Finding the biaxial strain in the (100) plane that gives Ta2ReMoS8 (Cm) a chosen mean nearest-neighbour distance

For Ta2ReMoS8 (Cm), we search for the biaxial strain in the (100) plane that brings the mean nearest-neighbour distance to 2.4196 Å, accepting any result within 0.0010 Å. All runs use PBE+D3(BJ) in VASP. Runs are available at -1.2, 0, +1.2 and +2.4 % and at no other settings.

We begin at 0 % and obtain 2.4123 Å. The value obtained so far is too low. Since stretching a crystal usually moves its atoms apart, the next run uses +1.2 %, which gives 2.4198 Å. With this result inside the tolerance, we stop after two runs. By interpolation, the setting for exactly 2.4196 Å lies at about +1.17 %.